### Determination of the biaxial strain in the (001) plane that gives BP (zinc blende) a prescribed in-plane stress

The in-plane stress of BP (zinc blende) depends on the biaxial strain in the (001) plane. The setting at which it reaches 9.27 GPa, within 1.00 GPa, is located here by calculations with PBEsol+D3(BJ) in VASP. Calculations can be performed only at the following settings: -2.4, -1.2, +1.2 and +2.4 %.

A first calculation at −1.2 % yields −5.00 GPa. At this stage the result is too low. It is known that more stretching needs more tensile stress, and the search therefore moves to +1.2 %, where the value is 4.60 GPa. A straight line through the last two runs reaches the target at about +2.4 %. The nearest available setting is +2.4 %, which gives 8.82 GPa. This result agrees with the target of 9.27 GPa within the tolerance, and the search ends after three runs.